The aim is to find the strain along [1-100] under uniaxial stress at which the volume per atom of MnCoP (P-62m) reaches 10.882 Å³, to within 0.005 Å³. Calculations with PBEsol in VASP are used for this. No settings other than -0.75, 0, +0.75 and +1.5 % are available for calculation.

First run: 10.850 Å³ at 0 %. With the result too low and given that stretching a crystal usually gives it more volume, the search moves to +1.5 %: 10.916 Å³.

A linear estimate from the last two runs puts the target near +0.73 %. The closest setting available, +0.75 %, gives 10.882 Å³. This is within the tolerance, so the search ends.